The aim was to find the biaxial strain in the (010) plane at which the minimum direct gap of Al2GaInO6 (Cm) reached 2.742 eV, within 0.010 eV. This was answered with PBEsol calculations in Quantum ESPRESSO. Only the settings -1.5, -0.75, 0, +0.75 and +1.5 % were available for the runs.

The run at 0 % came first and gave 2.779 eV. The result exceeded the target, but a single run gave no direction. A second run at +1.5 % gave 2.644 eV. The last two runs, joined by a straight line, met the target near +0.41 %. The next run used +0.75 %, as near as was available, and gave 2.715 eV. The search ended without a match. The settings 0 % and +0.75 % are neighbours, and their results bracketed 2.742 eV, yet both fell outside the tolerance. The nearest was +0.75 %, at 2.715 eV. Linear interpolation between them placed the target at about +0.43 %.